Which of the chlorine-doped crystals has the wanted substitution energy

This entry searches 12 chlorine-doped crystals for one with a substitution energy of 0.76 eV, within 0.07 eV. Each candidate is calculated in turn with PET-MAD-S 1.6+D3(BJ) in UPET 0.3.1. From earlier calculations, the candidates have the following values of change in volume per atom.

```
candidate	crystal structure	defect	change in volume (%)
SnS2	CdI2 type	Cl-doped, +1.6% biaxial strain in the (0001) plane, cell of 27 atoms	0.146
Mo2TeSe2S	P3m1	Cl-doped, +1.6% biaxial strain in the (0001) plane, cell of 24 atoms	-0.867
BiSb3Te6	R3m	Cl-doped, cell of 30 atoms	-0.218
WS2	P6_3/mmc	Cl-doped, +3% biaxial strain in the (0001) plane, cell of 24 atoms	0.360
WSeS	P-6m2	Cl-doped, cell of 24 atoms	0.631
HfSnSeS3	P3m1	Cl-doped, cell of 24 atoms	-1.017
Mo4Se7S	P3m1	Cl-doped, cell of 36 atoms	-0.657
HfSeS	P2_1/m	Cl-doped, cell of 24 atoms	0.047
ZrHfSe2S2	P-3m1	Cl-doped, cell of 24 atoms	-0.938
ZrHfS4	P2/m	Cl-doped, +2% biaxial strain in the (100) plane, cell of 24 atoms	0.280
Mg2SO	P4/mmm	Cl-doped, +0.5% biaxial strain in the (001) plane, cell of 32 atoms	0.113
ZrHfSeS3	P3m1	Cl-doped, cell of 24 atoms	-0.873
```

Among chlorine-doped crystals, a larger change in volume per atom has mostly gone with a higher substitution energy in earlier results. That is a useful guide for picking the next candidate. A first calculation for Cl-doped SnS2 yields a substitution energy of −0.94 eV. Too low. Moving to a larger change in volume per atom, the next choice is Cl-doped WS2 (0.360 %), which yields 0.73 eV. That matches 0.76 eV within the tolerance, so this crystal is the one sought, found after two runs.